# Matching a wanted ionisation energy within a set of films with (11-20) faces

Which of 9 films with (11-20) faces has an ionisation energy of 5.65 eV, within 0.07 eV? We calculate the ionisation energy one candidate at a time with PBEsol in GPAW with local orbitals. All structures used here come from a prior relaxation with r2SCAN.

We start from the band gap of each candidate, known from earlier calculations:

```
candidate,crystal structure,film,band gap (eV)
ZnHgTeSe(11-20),P3m1,4.3 Å,2.122
Zn2BeS3(11-20),P3m1,5.5 Å,2.613
SrGaSiH(11-20),P3m1,8.3 Å,0.508
CdS(11-20),wurtzite,10.3 Å,1.701
MgHgSe2(11-20),R3m,10.7 Å,1.117
Li2HCl(11-20),R-3m,15.0 Å,3.700
Si2GeSnC2(11-20),P3m1,3.5 Å,0.904
GeSn2Te2Se(11-20),P3m1,8.5 Å,0.790
Pb3Se2S(11-20),P-3m1,8.5 Å,1.114
```

Earlier results for films with (11-20) faces point to a trend. A larger band gap mostly comes with a higher ionisation energy, so we pick candidates accordingly.

We start with Si2GeSnC2(11-20). Its ionisation energy comes out as 4.99 eV. The result is below the target, which points to a crystal with a larger band gap. For CdS(11-20), with a band gap of 1.701 eV, the value obtained is 6.13 eV. Following a straight line through the last two points, we look for a band gap near 1.365 eV. That leads to MgHgSe2(11-20) (1.117 eV), with a result of 5.69 eV. The value is within the tolerance, so the search ends with this crystal after three runs.